Here the task is to find the biaxial strain in the (001) plane that brings the volume per atom of BaSrTi2O6 (P4mm) to 12.308 Å³, with a tolerance of 0.020 Å³. The runs are done with r2SCAN in the unnamed plane-wave code. Runs are possible at -1.6, -0.8, 0, +0.8 and +1.6 %, and at no other settings.

At 0 % I obtain 12.431 Å³. So far the result is too high, and I know that stretching a crystal usually gives it more volume. That points me to -1.6 %. It gives 12.304 Å³. The result lies within the tolerance of the target, so I am done after two runs. For exactly 12.308 Å³, interpolation between the runs gives about -1.550 %.